Crystals that contain antimony: selection by minimum direct gap

Which of 14 crystals that contain antimony has a minimum direct gap of 0.84 eV within 0.02 eV? Candidates calculated in turn with PBE using FLEUR. Structures relaxed beforehand with rev-vdW-DF2.

Listed below: candidates and mean atomic mass (known beforehand).

| candidate | structure | mean atomic mass (u) |
|---|---|---|
| GeBi3SbSe7 | P3m1 | 114.51 |
| ScGe2SbS5 | P3m1 | 52.48 |
| GeSb2Te2Se2 | R3m | 104.18 |
| GeSb2Se4 | R3m | 90.29 |
| GaGe2SbS5 | P3m1 | 55.23 |
| SiPbSbAs | R3m | 107.99 |
| GeBiSb3Te7 | P3m1 | 128.34 |
| GeBi3SbTe7 | P3m1 | 142.88 |
| ScGe2SbSe5 | P3m1 | 78.54 |
| Ge2SbAsS5 | P3m1 | 55.80 |
| Ge2SbAsTe5 | P3m1 | 108.88 |
| Ge2SbAsSe5 | P3m1 | 81.87 |
| GeBi3SbS7 | P3m1 | 87.15 |
| ScGe2SbTe5 | P3m1 | 105.55 |

Among crystals that contain antimony, those with a higher mean atomic mass have mostly had a smaller minimum direct gap in earlier results, so the search uses mean atomic mass as a guide. GeBi3SbTe7 first. Result 0.34 eV. Below target, so lower mean atomic mass next: ScGe2SbSe5, mean atomic mass 78.54 u, gives 0.65 eV. This is too low, so the next candidate has a lower mean atomic mass: ScGe2SbS5, with 52.48 u. It gives 0.83 eV. Accepted as the crystal looked for. Total: three runs.